The question here is which of 13 crystals of four elements has a net spin moment per atom of 0.336 μB, within 0.050 μB. We calculate the net spin moment per atom one candidate at a time with r2SCAN in VASP. These calculations use structures that were relaxed with a different method, PBEsol.

Each candidate's density of states near the Fermi level is already known from earlier calculations, and the table collects them:

```
candidate    structure  DOS within 0.2 eV of the Fermi level (states/eV per atom)
TaCoAgRu          Pmmm                                                      0.354
SrFeCO2         P4/mmm                                                      0.240
Na5NiSN2        P4/mmm                                                      0.515
Fe3Co3Pb2C2      P-4m2                                                      0.586
FeCoAuPd          Pmmm                                                      0.573
La2GaRuO6       P4/mmm                                                      0.172
AlFe3Ni3Sb        Amm2                                                      0.741
FeCoNiPd          P2/m                                                      0.686
Sr2MnFeO6       P4/mmm                                                      0.099
NaVCuN2          P-4m2                                                      0.229
ScTi2FeO6           R3                                                      0.230
Ba2FeWO6         Fm-3m                                                      0.206
YTiAl2O6        P4/mmm                                                      0.131
```

Among crystals of four elements, earlier results show that a higher density of states near the Fermi level mostly comes with a larger net spin moment per atom. This guides which candidate we try next.

1. We begin with La2GaRuO6. The calculation gives 0.100 μB.
2. This is below the target. The next crystal is SrFeCO2, whose density of states near the Fermi level of 0.240 states/eV per atom is higher. It gives 0.365 μB.

This is the crystal we were looking for, so the search ends here.